Calculations with HSEsol in VASP 6.6.1 determine the pressure at which the band gap of MgCdSn2O6 (R3) comes to 3.57 eV, within 0.03 eV. Before these calculations, each structure was relaxed with PBE. Settings other than 0, 4, 8 and 16 GPa are not available.

The search begins at 0 GPa, giving 3.05 eV.
The first run sat at one end of the settings and fell short of the target. Only one side is left to search, so 8 GPa comes next, with 3.33 eV.
By a straight line through the last two results, the target lies at about 14.9 GPa. Run at the nearest setting, 16 GPa: 3.56 eV.
This meets the target within the tolerance, and no further runs are needed.